Out of 9 crystals of space group P2/c, which one has a formation energy of -2.217 eV/atom within 0.100 eV/atom? Candidates are calculated one at a time with PBE in VASP 6.6.1 to answer this.

Earlier calculations already give the volume per atom for every candidate, as listed here:

| candidate | volume per atom (Å³) |
|---|---|
| LuNbO4 | 11.895 |
| SiGeSn2 | 29.063 |
| NbBiO4 | 13.609 |
| CsSbSe2 | 42.237 |
| ScTaO4 | 11.969 |
| YTaO4 | 12.597 |
| LaTaO4 | 14.063 |
| WGeO4 | 14.493 |
| TaAlO4 | 10.337 |

Since earlier results for crystals of space group P2/c show that a larger volume per atom mostly comes with a higher formation energy, that relation is used to decide which candidate to try. Starting with ScTaO4, the calculation gives -3.202 eV/atom. That is too low, so the next candidate should have a volume per atom that is larger: WGeO4, with 14.493 Å³. It gives -1.776 eV/atom. Following a linear estimate based on the last two results, a volume per atom near 13.712 Å³ should hit the target. Among the candidates left, NbBiO4 (13.609 Å³) is nearest and gives -2.150 eV/atom. This is the crystal we were looking for, so the search stops here.